Task: among 12 crystals that contain tin, identify one whose minimum direct gap is 5.1 eV to within 0.1 eV. The minimum direct gap is obtained with PBEsol calculations in FLEUR, one crystal at a time. Structural relaxation had been carried out beforehand with HSE06.

For every candidate the mean atomic mass is known in advance:

| candidate | mean atomic mass (u) |
|---|---|
| BaSnF6 (R-3m) | 46.25 |
| SrSnO3 (I4/mcm) | 50.87 |
| Mg2SiSnAs4 (I-4) | 61.89 |
| CdSnO3 (R-3) | 55.82 |
| Be2GeSnAs4 (I-4) | 63.63 |
| ZnSnP2 (I-42d) | 61.51 |
| Cd2SiSnP4 (I-4) | 61.94 |
| Ba2Sn3O8 (C2/m) | 58.37 |
| BaCaSn2O6 (P4/mmm) | 51.08 |
| CaSn2PbO6 (P4/mmm) | 58.07 |
| BaSnO3 (R-3) | 60.81 |
| ScTaSn2O6 (Fm-3m) | 55.93 |

Earlier results for crystals that contain tin show that those with a higher mean atomic mass mostly have a smaller minimum direct gap. This guides the choice.

Candidate 1 is CaSn2PbO6, with a minimum direct gap of 1.6 eV. Below target, so the next candidate has a lower mean atomic mass. This is BaSnF6, at 46.25 u, giving 5.1 eV. This is the crystal we were looking for, so the search ends here.